Adjusting biaxial strain in the (001) plane to reach a set minimum direct gap in Ba4SrZr5O15 (Cmmm)

This search looked for the biaxial strain in the (001) plane that brought the minimum direct gap of Ba4SrZr5O15 (Cmmm) to 3.262 eV, with a tolerance of 0.009 eV, using PBE in VASP 6.6.1. Runs were possible only at the following settings: 0, +0.75, +1.5 and +2.25 %.

At 0 %, the first run gave 3.323 eV. A value that was too high came from the first run, which had used the setting at the end of the range. The search therefore continued with +1.5 % on the only side left, and this run gave 3.235 eV. Following a straight line through the last two points, the target was expected at about +1.04 %. The next run, at +0.75 %, gave 3.279 eV. The workflow stopped without success. Neither +0.75 % nor +1.5 %, adjacent among the available settings, gave a result within the tolerance, although the target of 3.262 eV lay between them. +0.75 % was the closer, giving 3.279 eV. A linear estimate put the matching setting at about +1.04 %.

The runs are tabulated below in the order in which they were performed.

<table>
<tr><th>strain (%)</th><th>minimum direct gap (eV)</th></tr>
<tr><td>0</td><td>3.323</td></tr>
<tr><td>1.5</td><td>3.235</td></tr>
<tr><td>0.75</td><td>3.279</td></tr>
</table>